Finding the biaxial strain in the (001) plane at which AlGa2As3 (Imm2) reaches a target in-plane stress

The in-plane stress of AlGa2As3 (Imm2) is to be brought to -2.3 GPa, within 0.2 GPa, by choosing the biaxial strain in the (001) plane. The calculations use GPAW 26.7.0 with PBEsol+D3(BJ). Calculations can be done at -2, -1, +1 and +2 % and at no other setting.

A first calculation at +2 % yields 2.1 GPa.

It is known that more stretching needs more tensile stress. With the current value too high, the search continues at +1 %, which yields 1.1 GPa.

By a linear estimate from the last two runs, the target lies at about -2.4 %. The next run is at -2 %, the nearest available setting, and gives -2.4 GPa.

With this value the target of -2.3 GPa is met, and no further run is needed.

The following table gives each of these runs in order of execution.

| strain (%) | in-plane stress (GPa) |
|---|---|
| 2 | 2.1 |
| 1 | 1.1 |
| -2 | -2.4 |